Share of Sb replaced by As needed for a given formation energy in Al4BSb5 (Imm2)

This search varies the share of Sb replaced by As for Al4BSb5 (Imm2). The target is a formation energy of −0.07 eV/atom, give or take 0.01 eV/atom. The calculations use PBEsol in GPAW. Runs are possible only at 0, 40, 60, 80 and 100 %.

The first run, at 100 %, gives −0.25 eV/atom. The first run sat at the edge of the available settings. Its value came out too low. All remaining candidates lie on one side, and 80 % is next. It yields −0.22 eV/atom. The last change was in the right direction. It was too small, so 60 % comes next. It yields −0.10 eV/atom.

That step helped, but not enough. We go on to 0 %. There the value is 0.05 eV/atom. A straight line through the two latest points suggests 48 %. Running at 40 %, as close as the settings allow, gives −0.07 eV/atom. That is within the tolerance. The search ends at 40 %, with −0.07 eV/atom, after five runs.